Which of these 11 crystals of space group R3m has a minimum direct gap of 2.8 eV, within 0.1 eV? The minimum direct gap is calculated for one candidate at a time with LAK in VASP. Before the calculations, each structure was relaxed with PBEsol.

Already known for all candidates is the mean atomic mass, listed below.

```json
[
  {"candidate": "Si5Sn3", "mean atomic mass (u)": 62.1},
  {"candidate": "MgCdSeS", "mean atomic mass (u)": 61.9},
  {"candidate": "ZrSi4C5", "mean atomic mass (u)": 26.4},
  {"candidate": "Zn4TeSe3", "mean atomic mass (u)": 78.3},
  {"candidate": "Al4Sb3As", "mean atomic mass (u)": 68.5},
  {"candidate": "Mg2SeS", "mean atomic mass (u)": 39.9},
  {"candidate": "Sc2O3", "mean atomic mass (u)": 27.6},
  {"candidate": "Ga3InP4", "mean atomic mass (u)": 56.0},
  {"candidate": "CaMgSO", "mean atomic mass (u)": 28.1},
  {"candidate": "Al3In2As2P3", "mean atomic mass (u)": 55.3},
  {"candidate": "Mg2Zn3SeS4", "mean atomic mass (u)": 45.2}
]
```

The choice is guided by earlier results for crystals of space group R3m. There, crystals with a higher mean atomic mass mostly had a smaller minimum direct gap.

1. For Al4Sb3As, the first candidate, the calculation gives 1.0 eV.
2. Since the result is too low, we turn to Mg2SeS, which has a lower mean atomic mass (39.9 u). It gives 3.8 eV.
3. Drawing a straight line through the last two results, the target should lie near a mean atomic mass of 50.1 u. The closest remaining candidate is Mg2Zn3SeS4 (45.2 u), which gave 2.8 eV.

This crystal meets the target, and we stop.